## Finding a crystal with a chosen effective hole mass among crystals that contain indium

Our goal is a crystal with an effective hole mass of 0.43 mₑ, within 0.02 mₑ, chosen from 11 crystals that contain indium. The calculations use r2SCAN+D3(BJ) in the unnamed code, and we run them for one candidate at a time.

For each candidate, the minimum direct gap is already known from earlier calculations. The table that follows lists them.

| candidate | minimum direct gap (eV) |
|---|---|
| YSc2InN4 (P2/m) | 1.2 |
| AlGa2In3P6 (C2) | 1.7 |
| InAlN2 (P3m1) | 1.4 |
| InBiSe3 (R3m) | 1.1 |
| In4AsP3 (Cm) | 0.8 |
| GaInTeSe (R3m) | 1.0 |
| In2SbBr (Cm) | 0.7 |
| AlGaIn4P6 (Cm) | 1.5 |
| In2AsP (R3m) | 0.5 |
| InTe (P6_3/mmc) | 0.8 |
| ScInN2 (Pmn2_1) | 2.0 |

Earlier results for crystals that contain indium show that those with a larger minimum direct gap mostly have a larger effective hole mass as well. We can use this to guide our choice among the candidates.

The first candidate is In4AsP3. Its effective hole mass comes out as 0.14 mₑ. Too low. So the next pick has a larger minimum direct gap. InAlN2, with 1.4 eV, gives 0.50 mₑ. A straight line through the last two results puts the target at a minimum direct gap of about 1.3 eV. Of the candidates left, YSc2InN4 comes nearest, with 1.2 eV, and it gives 0.44 mₑ. That is within the tolerance, which means we have found the crystal we wanted.